## Controlling the density of Zn3P2O8 (C2/c) with the strain along [001] under uniaxial stress: a worked exercise

The task is to find the strain along [001] under uniaxial stress that brings the density of Zn3P2O8 (C2/c) to 3.615 g/cm³, within 0.004 g/cm³. Each run is a calculation with MACE-MPA-0 in MACE 0.3.16. Only the settings -2.4, -1.2, 0, +1.2 and +2.4 % are available for the calculations.

Step 1: run at 0 %. The value is 3.570 g/cm³. We have a value that is too low. It is known that stretching a crystal usually lowers its density. That points the search toward -2.4 %. With -2.4 % we obtain 3.618 g/cm³.

The value matches the target within the tolerance. The search is complete after two runs. For exactly 3.615 g/cm³, interpolation between the runs suggests about -2.25 %.